Search over the biaxial strain in the (0001) plane for a target effective electron mass of CaSnPbCl6 (P312)

The aim is an effective electron mass of 0.650 mₑ for CaSnPbCl6 (P312), within 0.004 mₑ. The biaxial strain in the (0001) plane required is searched for with PBE in CP2K. All calculations were performed on structures relaxed with PBEsol. No settings other than -2.4, 0, +1.2 and +2.4 % were considered in the runs.

At 0 %, the first run yields 0.615 mₑ.

Too low a value is obtained, so a second run is made at −2.4 % to establish the direction. The result is 0.606 mₑ.

The direction was wrong, so the setting is changed to +1.2 %, on the opposite side. At +1.2 %, 0.651 mₑ is obtained.

The target is thus met within the tolerance after three runs.

Interpolation between the runs places exactly 0.650 mₑ at about +1.17 %.

The table below gives every run in the order performed.

```
strain (%)  electron mass (mₑ)
0                        0.615
−2.4                     0.606
1.2                      0.651
```